This section determines the biaxial strain in the (010) plane required for HfSnO4 (P2/c) to reach a minimum direct gap of 5.001 eV within 0.010 eV. All runs were performed in GPAW at the HSE06@PBE level. These calculations start from structures relaxed with a different method, PBE. Only the settings -3.6, -2.4, -1.2 and 0 % can be used for the runs.

The first setting tested was 0 %, giving 4.891 eV. A value that was too low was obtained with the first run, which used an extreme setting. Settings on one side only are left to be tried. -2.4 % was run next and yielded 5.041 eV. A straight line through the last two runs reaches the target at about -1.8 %. The nearest available setting, -1.2 %, gave 4.975 eV. It was found that 5.001 eV falls between the results for -2.4 % and -1.2 %, which are neighbouring settings, while neither result is within the tolerance. The search was therefore ended without a match. -1.2 % is the closest, at 4.975 eV. A linear estimate places the target at about -1.7 %.